Pressure required for a given density in TaNbO4 (Cmmm)

Task: find the pressure at which TaNbO4 (Cmmm) has a density of 7.93 g/cm³ (tolerance 0.02 g/cm³). Calculations are run with PBE in VASP 6.6.1. Only the settings 0, 4, 8 and 12 GPa are available for calculation.

The first run is made at 0 GPa. Result: 7.79 g/cm³. Because pressure raises the density, and the value obtained so far is too low, the search was moved to 8 GPa. This run gave 8.04 g/cm³. A straight line through the last two runs reaches the target at about 4.5 GPa. The nearest available setting, 4 GPa, gives 7.92 g/cm³. This is within the tolerance, and the search ends.

The runs described above are tabulated below in order of execution.

```
pressure (GPa)  density (g/cm³)
0                          7.79
8                          8.04
4                          7.92
```